The aim is to find the biaxial strain in the (001) plane that brings the volume per atom of ZrTi2N3 (Immm) to 10.32 Å³, with a tolerance of 0.02 Å³. Runs were done with MACE-MPA-0 in MACE. The available settings are limited to -3, -2, -1 and 0 %.

A first calculation was made at 0 %, giving 10.55 Å³. The value so far is too high. Since stretching a crystal usually gives it more volume, the next run uses -2 %, which gives 10.31 Å³.

The result is close enough to the target of 10.32 Å³, and two runs were needed in total. An interpolation between the calculated points places exactly 10.32 Å³ at roughly -1.92 %.